### Screening crystals that contain boron by maximum zone-centre phonon frequency without LO shift

Among 14 crystals that contain boron, which has a maximum zone-centre phonon frequency without LO shift of 736.16 cm⁻¹? We accept a deviation of 20.00 cm⁻¹. The maximum zone-centre phonon frequency without LO shift comes from PET-OMat-S calculations in UPET, one candidate at a time.

The mean atomic mass of every candidate is known in advance. It is listed below.

\begin{tabular}{lrr}
\hline
candidate & structure & mean atomic mass (u) \\
\hline
BAsPN & P3m1 & 33 \\
CuRuBC & Amm2 & 47 \\
AlB2PN2 & P3m1 & 18 \\
TaBC2 & P3m1 & 54 \\
AlBPN & P3m1 & 21 \\
AlBSbAs & P3m1 & 59 \\
In3BAs2P2 & Pm & 71 \\
B6Sb5N & P3m1 & 57 \\
FeAuB8 & C2/m & 34 \\
AlInB2N4 & Pm & 27 \\
NiB & CsCl type & 35 \\
Al2InB2N5 & R3m & 26 \\
HfTiB2 & P2\_1/m & 62 \\
InB3N4 & P-43m & 25 \\
\hline
\end{tabular}

Earlier results for crystals that contain boron link the two properties: a higher mean atomic mass usually means a lower maximum zone-centre phonon frequency without LO shift. We use this to choose. The first calculation, for HfTiB2, gives a maximum zone-centre phonon frequency without LO shift of 709.19 cm⁻¹. This lies below the target. We move to a lower mean atomic mass and pick AlBSbAs (59 u). It gives 557.70 cm⁻¹. The result for AlBSbAs went the wrong way. The mean atomic mass does not fully control the result. The search continues. Since the value is too low, the next candidate has a lower mean atomic mass. That is CuRuBC, with 47 u. Its result is 834.66 cm⁻¹. A straight line through the last two results puts the target at a mean atomic mass of about 51 u. The closest remaining candidate is TaBC2, at 54 u. It gives 728.28 cm⁻¹. This crystal fits. No further candidate is needed.